### Finding the strain along [001] under uniaxial stress at which Cu2O (Pn-3m) reaches a target minimum direct gap

Target: a minimum direct gap of 1.334 eV ± 0.006 eV for Cu2O (Pn-3m). Runs with G0W0@PBEsol in VASP vary the strain along [001] under uniaxial stress until the target is met. All structures were relaxed with PBEsol before these calculations. Runs are possible only at 0, +0.5, +1 and +1.5 %.

Starting at +0.5 %, the calculation returns 1.293 eV.

The value lies below the target, and a single point gives no direction. We therefore try +1 % and get 1.253 eV.

The linear estimate from the last two runs is about −0.01 %. We run at 0 %, the closest available setting, and get 1.334 eV.

The result is close enough to the target of 1.334 eV. The search stops here.